A search over biaxial strain in the (0001) plane for a chosen c-axis lattice thermal conductivity at 300 K of SrMg2Sb2 (P-3m1)

To find the biaxial strain in the (0001) plane at which SrMg2Sb2 (P-3m1) had a c-axis lattice thermal conductivity at 300 K of 6.29 W/(m K), within 0.10 W/(m K), a series of PBEsol calculations was run in VASP 6.6.1. Only the settings -2, -1, 0, +1 and +2 % were available for the runs.

A first run was made at -1 % and gave 6.67 W/(m K).

The value lay above the target, but one run did not indicate the direction of change. A second run at -2 % gave 7.07 W/(m K).

Drawing a straight line through the last two results placed the target near -0.1 %. The closest setting available was 0 %, and it gave 6.26 W/(m K).

The result lay within the tolerance of the target, so the search for 6.29 W/(m K) was complete after three runs.